**A wanted mean nearest-neighbour distance among crystals that contain nitrogen: work so far**

The task is to find, among 14 crystals that contain nitrogen, a crystal whose mean nearest-neighbour distance is 2.1595 Å to within 0.0200 Å. Each candidate is calculated separately using VASP with PBE+D4. Here is the mean atomic mass of every candidate, known in advance.

| candidate | mean atomic mass (u) |
|---|---|
| AlN (wurtzite) | 20.5 |
| Ba2BeN2 (I4/mmm) | 62.3 |
| Li3N (P6_3/mmc) | 8.7 |
| InN (wurtzite) | 64.4 |
| Ga3InN4 (P3m1) | 47.5 |
| Sr2HN (R-3m) | 47.6 |
| Ba2ZnN2 (I4/mmm) | 73.6 |
| ZnSiN2 (P-6m2) | 30.4 |
| AlGa2N3 (P3m1) | 34.7 |
| Cu6Br3N (Fm-3m) | 63.5 |
| Al5InN6 (P-3m1) | 27.8 |
| AlIn2N3 (Cmc2_1) | 49.8 |
| AlBN2 (P3m1) | 16.5 |
| GaInN2 (P-4m2) | 53.1 |

Earlier results for crystals that contain nitrogen indicate that the mean nearest-neighbour distance tends to be larger when the mean atomic mass is higher, so I chose candidates with this in mind. The first candidate is AlN, with a mean nearest-neighbour distance of 1.8866 Å. The value is too low. So the next pick is Ga3InN4, whose mean atomic mass is higher, at 47.5 u. It gives 1.9660 Å. The value is below the target. I therefore chose InN, with its higher mean atomic mass of 64.4 u, and got 2.1655 Å. With this result, I have found the crystal I was looking for, after three runs.